A series of Tersoff calculations with LAMMPS was used to identify the biaxial strain in the (0001) plane at which the volume per atom of SiGe3 (P3m1) comes to 22.36 Å³, within 0.06 Å³. Calculations are available only at the following settings: -1.2, 0, +1.2 and +2.4 %.

The first run, at 0 %, gives 21.94 Å³.

It is known that stretching a crystal usually gives it more volume. As the value so far was too low, the search moved to +2.4 %, where the result was 22.79 Å³.

From a linear estimate based on the last two runs, the target should be reached near +1.2 %. The run at +1.2 %, the nearest available setting, gives 22.36 Å³.

The tolerance is thus satisfied, and the search terminates after three runs.